We want to find which of 13 crystals that contain gallium has a minimum direct gap of 1.7 eV, within 0.1 eV. We calculate the minimum direct gap for one candidate at a time with WC in GPAW 26.7.0. Before these calculations, we relax the crystal structures with r2SCAN.

We already know the mean atomic mass of all candidates, as the following table shows.

\begin{tabular}{lr}
\hline
candidate & mean atomic mass (u) \\
\hline
Ga5InN6 (Cm) & 46 \\
GaB2SbP2 (P3m1) & 46 \\
AlGaInN3 (Cm) & 42 \\
Ga5InP6 (P3m1) & 54 \\
AlGaIn2O6 (Cm) & 42 \\
GaCuS2 (I-42d) & 49 \\
SrCaTaGaO6 (I-4) & 47 \\
GaIn2P3 (Imm2) & 65 \\
GaCuO2 (R-3m) & 41 \\
AlGa3InN5 (Cm) & 42 \\
YGa5N6 (P-3m1) & 43 \\
YScGa2O6 (P-3m1) & 37 \\
Al5Ga3As4P4 (Cm) & 48 \\
\hline
\end{tabular}

Among crystals that contain gallium, a higher mean atomic mass mostly goes with a smaller minimum direct gap, according to earlier results. This guides which candidate I pick next.

We begin the search with GaCuS2. Its minimum direct gap comes out as 0.8 eV. Because the result is too low, we move to a lower mean atomic mass and choose YGa5N6 (43 u). Its result is 0.8 eV. This is below the target, so we pick a crystal with a lower mean atomic mass next: YScGa2O6, with a mean atomic mass of 37 u. It gives 2.9 eV. From a linear estimate based on the last two results, we expect the target near a mean atomic mass of 40 u. The nearest remaining candidate is GaCuO2, at 41 u, which yields 1.7 eV. The search stops here, after four runs, because this crystal meets the target closely enough.